The minimum direct gap of In5SbP4 (I-4m2) depends on the strain along [001] under uniaxial stress. The aim is a value of 1.221 eV, within 0.007 eV. The runs use PBE0 in VASP. A prior relaxation with r2SCAN provided the structures for these calculations. Calculations are available only at -1.5, -0.75, 0, +0.75 and +1.5 %.

The search starts at 0 %. The result is 1.300 eV.

This value is too high. One run does not show which way to go. A second run is therefore made at +0.75 %. It gives 1.263 eV.

A linear estimate from the last two runs puts the target near +1.60 %. The closest setting that can be used is +1.5 %. The run there gives 1.220 eV.

The tolerance is met. The search took three runs in total.